### A wanted minimum direct gap and where to find it among crystals of three elements

Among 13 crystals of three elements, we look for one whose minimum direct gap equals 4.2 eV to within 0.1 eV. The minimum direct gap is calculated with PBE in Quantum ESPRESSO, one candidate after another. The crystal structures used here had been relaxed beforehand with PBEsol. To steer the search we use the mean atomic mass, which is already known for every candidate, as shown in the table below.

| candidate | structure | mean atomic mass (u) |
|---|---|---|
| Lu2InN3 | I4/mmm | 84 |
| Ca4Sb2Se | P-6m2 | 69 |
| BaCd2As2 | P-3m1 | 102 |
| CdTiO3 | R-3 | 42 |
| Sc5InN6 | C2/m | 35 |
| Sn2IF3 | Cmcm | 70 |
| ZnCd2Se3 | P3m1 | 88 |
| Pb2P2S7 | C2 | 64 |
| KSnAs | P6_3mc | 78 |
| Rb5Br2Cl3 | Immm | 69 |
| Li8SnO6 | R-3 | 18 |
| SnPbO3 | I4/m | 75 |
| Mg3Zn5O8 | P3m1 | 33 |

For crystals of three elements, earlier results suggest that the mean atomic mass and the minimum direct gap tend to move in opposite directions: a higher mean atomic mass mostly comes with a smaller minimum direct gap. This helps us choose among the candidates. The search opens with CdTiO3, whose calculated minimum direct gap is 3.2 eV. Since the value is too low, the search turns to a lower mean atomic mass, choosing Mg3Zn5O8 (33 u). It gives 1.2 eV. Contrary to the rule of thumb, Mg3Zn5O8 took us further from the target, which shows that the mean atomic mass does not decide everything. The search goes on. To raise the result, a candidate with a lower mean atomic mass is selected: Li8SnO6 (18 u), giving 4.2 eV. Since this is within the tolerance of the target, this crystal is the one we were looking for.